VASP 6.6.1 calculations with PBEsol guide the search. The target is a minimum direct gap of 2.049 eV for HfMoO5 (C2), within 0.005 eV. We vary the pressure. Our data set gives results at 0, 2, 4 and 8 GPa only.

The first run, at 0 GPa, gives 1.950 eV. With the first run placed at the extreme end of the range and its result too low, the search could only move in one direction. 4 GPa was therefore tried next, giving 2.003 eV. Fit a straight line to the last two points. It predicts the target at about 7.5 GPa. At 8 GPa, the nearest setting, we obtain 2.051 eV. That is close enough to 2.049 eV, and we stop here after three runs.